We look for the volume per atom that brings the pressure of As (fcc) to -7.6 GPa, within 0.8 GPa, calculating each setting with r2SCAN in VASP 6.6.1. Only the settings 16.813, 17.577, 18.343, 19.106, 20.635 and 21.399 Å³ are available, so the search is limited to these values.

First setting: 18.343 Å³. Result: 3.5 GPa. The value so far is too high. Since a smaller volume means a higher pressure, we move to 20.635 Å³, which gives -5.5 GPa. The linear estimate from the last two runs puts the target near 21.17 Å³. We run at 21.399 Å³, the closest setting available, and get -7.4 GPa. The result matches the target within the tolerance, so we stop here.

The runs described above are summarized below in the order they were performed.

```
volume per atom (Å³)  pressure (GPa)
18.343                           3.5
20.635                          -5.5
21.399                          -7.4
```